The task is to find the share of Al replaced by In that brings the lattice parameter b of MgAlPO5 (P2_1/c) to 10.3852 Å, within 0.0200 Å, using PBEsol in the unnamed code. Before guessing, remember that the setting can only be 0, 25, 50 and 75 %, because those are the runs we are able to do.

First we try 25 %, which gives 10.5395 Å. Too high, then. With a single point there's no telling which direction helps, so we try 50 % and get 10.6484 Å. Since that was the wrong way, the next setting is 0 %, on the other side, with 10.3737 Å. Close enough to 10.3852 Å, and the search ends after three runs. An interpolation between the runs gives about 1.7 % as the setting for exactly 10.3852 Å.